Among 9 crystals that contain antimony, one with a mean nearest-neighbour distance of 2.19 Å ± 0.02 Å is to be found. PBE calculations in VASP 6.6.1 are made for one candidate at a time.

For each candidate, the mean atomic mass is known beforehand. These values are listed here.

| candidate | structure | mean atomic mass (u) |
|---|---|---|
| In2SbAs | Pmc2_1 | 106.58 |
| GaAlSb2 | P3m1 | 85.06 |
| AlSbAsN | P3m1 | 59.42 |
| Mn2SbAs | P-6m2 | 76.64 |
| Mn2NiAuSb2 | R3m | 101.51 |
| In2SbAs | Pmm2 | 106.58 |
| GaIn4Sb5 | Imm2 | 113.78 |
| B4Sb3As | P-43m | 60.43 |
| Cs4Sb3P3 | Cm | 98.98 |

For crystals that contain antimony, earlier results indicate that the mean nearest-neighbour distance is mostly larger when the mean atomic mass is higher. This trend was applied when selecting candidates.

1. First, Cs4Sb3P3 is tried, giving 2.95 Å.
2. Since the value is too high, a lower mean atomic mass is looked for. AlSbAsN (59.42 u) is chosen and gives 2.19 Å.

The target of 2.19 Å is met within the tolerance, so this crystal is the one that was looked for.